### Finding the biaxial strain in the (010) plane that gives Na4ZrCO6 (C2) the wanted mean nearest-neighbour distance

The task is to find out at which biaxial strain in the (010) plane the mean nearest-neighbour distance of Na4ZrCO6 (C2) equals 1.8429 Å, within 0.0009 Å, using calculations with PET-OMat-S in UPET 0.3.1. For this question, the runs are limited to -1.5, 0, +1.5 and +3 %. Other settings cannot be computed here.

At 0 %, the first calculation gives 1.8308 Å.
The value so far is too low. Since stretching a crystal usually moves its atoms apart, the next run uses +1.5 %, and it gives 1.8368 Å.
With a straight line through the two latest results, we expect the target near +3.0 %. The nearest setting we have is +3 %, and there we get 1.8425 Å.
This falls within the tolerance, so the search is finished.

Here are all the runs from this walkthrough, shown in the order we ran them.

\begin{tabular}{lr}
\hline
strain (\%) & mean nearest-neighbour distance (Å) \\
\hline
0 & 1.8308 \\
1.5 & 1.8368 \\
3 & 1.8425 \\
\hline
\end{tabular}